Among 12 crystals of the CsCl type, one with a density of 4.3 g/cm³, within 0.3 g/cm³, was sought. Candidates were calculated one after another with PBEsol, using VASP.

Each candidate's mean atomic mass had been known before the search and is given here.

| candidate | mean atomic mass (u) |
|---|---|
| YP | 59.94 |
| GaAs | 72.32 |
| TiSi | 37.98 |
| CuI | 95.22 |
| BaS | 84.70 |
| MgAu | 110.64 |
| HF | 10.00 |
| YZn | 77.14 |
| TaCo | 119.94 |
| GaP | 50.35 |
| GaSb | 95.74 |
| LaMg | 81.61 |

For crystals of the CsCl type, earlier results indicated that the density was mostly higher where the mean atomic mass was higher. This rule guided the search.

1. BaS was calculated first. Its density was 5.1 g/cm³.
2. To bring the value down, YZn was calculated next, its mean atomic mass being 77.14 u and thus lower. The result was 5.9 g/cm³.
3. For YZn, the result departed from the target in spite of its mean atomic mass, so the rule of thumb did not fully hold. A candidate with a lower mean atomic mass was needed because the result was too high. YP, with 59.94 u, gave 4.9 g/cm³.
4. A straight line through the last two results put the target at a mean atomic mass of about 49.62 u. Of the remaining candidates, GaP came nearest, at 50.35 u, and it gave 5.2 g/cm³.
5. Contrary to the rule of thumb, GaP gave a value further from the target. The mean atomic mass alone did not decide the outcome. A candidate with a lower mean atomic mass was needed because the result was too high. TiSi, with 37.98 u, gave 4.3 g/cm³.

This was the crystal sought, and the search ended after five runs.